# Worked exercise: searching crystals that contain indium for a given volume per atom

The task is to find, among 12 crystals that contain indium, a crystal with a volume per atom of 13.912 Å³, within 0.600 Å³. The volume per atom is computed for one candidate after another, using PET-MAD-S 1.6 in UPET. The following table lists the mean atomic mass of each candidate, which is known beforehand.

| candidate | structure | mean atomic mass (u) |
|---|---|---|
| GaInAu2O4 | C2/m | 80.31 |
| GaIn2As2P | Cm | 80.03 |
| In7Sb | P-6m2 | 115.69 |
| Al5In2As5P2 | R3m | 57.22 |
| InSi | CsCl type | 71.45 |
| Y3InN4 | C2/m | 54.70 |
| Al2GaInSb4 | Pm | 90.69 |
| AlInAs2 | P-4m2 | 72.91 |
| In2S3 | Cc | 65.16 |
| AlInCu2SeS3 | P1 | 55.51 |
| InSi | rock salt | 71.45 |
| Al5InSb6 | Pmm2 | 81.69 |

For crystals that contain indium, earlier results link the mean atomic mass to the volume per atom. A higher mean atomic mass mostly comes with a larger volume per atom. The search follows this trend.

Step 1: calculate GaIn2As2P. The result is 25.557 Å³.

This is too high. So we choose a crystal with a lower mean atomic mass: Y3InN4, with 54.70 u. It gives 14.183 Å³.

The tolerance is met. We have found the crystal after two runs.